Can one of 10 crystals that contain nitrogen reach a density of 6.365 g/cm³? A match within 0.300 g/cm³ counts. We test candidates one after another with PBE, run in CP2K. For each candidate, the table shows its known mean atomic mass.

| candidate | structure | mean atomic mass (u) |
|---|---|---|
| Hf5SiN8 | F-43m | 73.8 |
| Mg4SnN4 | P-43m | 30.2 |
| CoN | zinc blende | 36.5 |
| ZrSi2GeN4O2 | P1 | 30.8 |
| ZrHfAlN3 | P3m1 | 56.5 |
| Ta4Nb2N3 | C2/m | 105.7 |
| NaNbN2 | R-3m | 36.0 |
| In4Sb2PN | R3m | 93.5 |
| Nb2N | P-31m | 66.6 |
| LiGe2N3 | Cmc2_1 | 32.4 |

Earlier results give a useful hint, at least for crystals that contain nitrogen. The mean atomic masses and densities mostly move together. So a candidate with a higher mean atomic mass likely has a higher density.

The search begins with Hf5SiN8. The calculation gives 9.917 g/cm³. Too high. NaNbN2 has a lower mean atomic mass, namely 36.0 u, so it comes next. It gives 4.888 g/cm³. That falls short. Next is ZrHfAlN3, whose mean atomic mass is higher at 56.5 u. The calculation yields 8.574 g/cm³. A straight line through the last two results puts the target at a mean atomic mass of about 44.2 u. Of the crystals left, CoN comes closest, at 36.5 u. It gives 6.277 g/cm³. That matches the target of 6.365 g/cm³. The search ends here, after four runs.